We want to find the biaxial strain in the (0001) plane at which Ti2AlN (P6_3/mmc) attains a density of 4.380 g/cm³, to within 0.010 g/cm³. This is done with a series of calculations using PET-OMAD-S in UPET 0.3.1. Runs can be made at -2.4, -1.2, 0, +1.2 and +2.4 %, but not at values in between or beyond these.

We begin at 0 %, where the calculation yields 4.414 g/cm³. The result up to this point is too high. It is known that stretching a crystal usually lowers its density, so the setting has to be shifted accordingly, and with +1.2 % the calculation gives 4.339 g/cm³. Although the target of 4.380 g/cm³ lies between the results for 0 % and +1.2 %, which are neighbours among the available settings, neither result is within the tolerance, so no setting meets the requirement. The nearest is 0 %, giving 4.414 g/cm³. Interpolating linearly between the two suggests that the target would be reached at roughly +0.5 %.